### Searching among crystals of space group P4/mmm that contain sulfur for a target elastic constant C13

Among 13 crystals of space group P4/mmm that contain sulfur, we look for an elastic constant C13 of 25 GPa, allowing a tolerance of 1 GPa. The elastic constant C13 is computed with PET-OMat-S in UPET, one candidate at a time. Values of the mean nearest-neighbour distance are already available for all candidates from earlier calculations and are summarized in the following table.

| candidate | mean nearest-neighbour distance (Å) |
|---|---|
| MgSnS2 | 2.7964 |
| Pb2TeS | 3.1557 |
| Ge2TeS | 2.8815 |
| Hg4As2S | 2.7850 |
| Zn4As2S | 2.5650 |
| Mg3SnTe2S2 | 2.7631 |
| ZnHgSeS | 2.7356 |
| ZnPbSeS | 2.8441 |
| LaVSO2 | 2.2588 |
| Sn2Pb2TeSe2S | 3.0083 |
| GaTlSeS | 2.7903 |
| Sn2TeS | 3.0786 |
| Hg3SnTe2S2 | 2.9127 |

Earlier results for crystals of space group P4/mmm that contain sulfur show a tendency for the elastic constant C13 to be lower when the mean nearest-neighbour distance is larger. This is used to guide the selection. For Sn2Pb2TeSe2S, the first candidate, the elastic constant C13 comes out as 15 GPa. Because this is too low, the search moves to GaTlSeS, a crystal with a smaller mean nearest-neighbour distance of 2.7903 Å. Its result is 33 GPa. From the last two results, a linear estimate suggests a mean nearest-neighbour distance of about 2.8872 Å. We therefore calculate Ge2TeS, whose mean nearest-neighbour distance of 2.8815 Å is the closest left, and obtain 9 GPa. A straight line through the last two results puts the target at a mean nearest-neighbour distance of about 2.8207 Å. Of the crystals left, ZnPbSeS comes nearest, with 2.8441 Å, and gives 26 GPa. This value agrees with the target of 25 GPa within the tolerance, so this crystal is the one looked for.